We look among 12 crystals of space group I-42m for one with an elastic constant C44 of 142.76 GPa, within 5.00 GPa. The elastic constant C44 is calculated for one candidate at a time, with PBE in VASP. The formation energy of the candidates, from earlier calculations, is listed below.

| candidate | formation energy (eV/atom) |
|---|---|
| KAg2PS4 | -0.485 |
| MgBe3O4 | -2.638 |
| KLi2PS4 | -0.982 |
| ZnBe3O4 | -2.346 |
| Mg2ZnCdS4 | -1.064 |
| KTaAg2S4 | -0.721 |
| Zr2GeSnO8 | -2.483 |
| KNa2PS4 | -0.930 |
| Be3CdO4 | -2.103 |
| Li3PSe4 | -0.771 |
| Cs3NbO8 | -1.437 |
| Al4As3P | -0.521 |

This trend holds for crystals of space group I-42m in earlier results: a higher formation energy mostly means a lower elastic constant C44. It guides the next choice.

A first calculation, for Al4As3P, gives 53.42 GPa. Below the target, the search moves to a lower formation energy and takes Be3CdO4 (-2.103 eV/atom). This gives 100.73 GPa. Since this is too low, a crystal with a lower formation energy is taken next: MgBe3O4, with a formation energy of -2.638 eV/atom, which gives 141.94 GPa. This crystal matches the target of 142.76 GPa. No further candidates are needed.